I looked for the biaxial strain in the (001) plane at which the density of Al2GaInP4 (Cm) comes to 3.487 g/cm³, within 0.008 g/cm³, using GFN1-xTB in tblite. We can only run the calculations at -4.5, -3, -1.5 and 0 %.

The first setting is -3 %. The result is 3.426 g/cm³.

The value so far is too low. Since stretching a crystal usually lowers its density, the next run was -4.5 %, which gave 3.484 g/cm³.

So the setting is -4.5 %: it gives 3.484 g/cm³, close enough to 3.487 g/cm³.